# Screening crystals of space group P-3m1 for a target elastic constant C33

We screen 10 crystals of space group P-3m1 for an elastic constant C33 of 269 GPa, within 4 GPa, calculating one candidate after another with MEAM in LAMMPS.

The table lists the mean nearest-neighbour distance of the candidates, taken from earlier calculations.

```
candidate  mean nearest-neighbour distance (Å)
LiMg2                                   3.0623
MnFe2Ni9                                2.4951
TiAl2Ni3                                2.4735
Co5Cu                                   2.4970
NiPd                                    2.5752
Co6Pd                                   2.4990
Co2Cu                                   2.4952
Ni2Pd                                   2.5460
Fe3Co2Ni                                2.4661
NiPd5                                   2.6785
```

For crystals of space group P-3m1, earlier results show that a larger mean nearest-neighbour distance mostly goes with a lower elastic constant C33, and the choice of candidates follows this.

1. We start with Ni2Pd, which gives 311 GPa.
2. The result is too high. Next is NiPd5, whose mean nearest-neighbour distance is larger (2.6785 Å), giving 290 GPa.
3. To lower the result, LiMg2 is chosen for its larger mean nearest-neighbour distance of 3.0623 Å. It gives 50 GPa.

No untried candidate has a mean nearest-neighbour distance between 2.6785 Å and 3.0623 Å, the interval that the results and the search rule give for a target of 269 GPa. The search therefore stops here. The nearest value was 290 GPa, for NiPd5.